The aim was to find the biaxial strain in the (001) plane at which CaS (rock salt) has a band gap of 4.151 eV, to within 0.007 eV, using G0W0@LDA calculations in ABINIT. The geometries used here come from earlier relaxations with PBE. Calculations are available only at -1.5, -0.75, 0, +0.75 and +1.5 %, so the answer is limited to these settings.

A first calculation at 0 % yields 4.247 eV. As the result is too high and the direction is not yet known, a second run at -1.5 % followed, giving 4.154 eV. At -1.5 % we obtain 4.154 eV, close enough to 4.151 eV, and the search is complete after two runs.